### Searching crystals of space group P1 for a target volume per atom

The aim is a volume per atom of 22.3 Å³, within 0.7 Å³, among 11 crystals of space group P1. Each candidate gets its own r2SCAN calculation in VASP 6.6.1.

Known mean atomic mass for all candidates:

| candidate | mean atomic mass (u) |
|---|---|
| Zn12Te10SeS | 90.48 |
| Mg3ZnSi2Ge2O12 | 26.59 |
| Na4MgZnSi2O8 | 22.86 |
| Si3Ge2Sn3 | 73.21 |
| AlIn3P2O10 | 37.09 |
| Cs4Te3Se3 | 115.14 |
| ZnCd5W2N8 | 69.20 |
| ScTa2AlO8 | 46.82 |
| Ga3InS6 | 51.63 |
| Zn3CdHg2S6 | 75.17 |
| Li4AlGa3O8 | 24.49 |

Within crystals of space group P1, earlier results mostly pair a higher mean atomic mass with a larger volume per atom. The selection follows this.

A first calculation on Li4AlGa3O8 returns 10.6 Å³. Below target, so the next pick is Ga3InS6, whose mean atomic mass, 51.63 u, is higher. Result: 22.9 Å³. Close enough to 22.3 Å³. This crystal is the one, found after two runs.